# Finding the strain along [1-100] under uniaxial stress that gives GeBiSb3Te7 (P3m1) a chosen band gap

We want to find the strain along [1-100] under uniaxial stress at which the band gap of GeBiSb3Te7 (P3m1) comes to 0.32 eV, to within 0.01 eV, and use GLLB-SC calculations in GPAW for this purpose. The crystal structures used here had been relaxed beforehand with rev-vdW-DF2. We cannot choose the setting freely, because runs are possible only at -2.4, -1.6, -0.8 and 0 %.

The first run, at 0 %, gives 0.42 eV. Since the first run, made at the end of the range, gave a value that was too high, every setting that could lower it lies on the same side. We take −1.6 % next and find 0.38 eV. That step was not large enough, although the direction was correct. At −2.4 %, further along, the result is 0.32 eV. With this value inside the tolerance, the search is complete after three runs.